Sought here is the biaxial strain in its plane that gives ScGeBiTe4 (single layer) a mean nearest-neighbour distance of 2.957 Å within 0.001 Å. The values come from HSE06 in VASP. At settings other than 0, +0.5, +1 and +1.5 %, no runs can be done.

Starting at 0 % yields 2.951 Å. It is known that stretching a crystal usually moves its atoms apart. With the current value too low, that points to +0.5 %, and the run there gives 2.957 Å. The target of 2.957 Å is met within the tolerance, and the search is complete after two runs.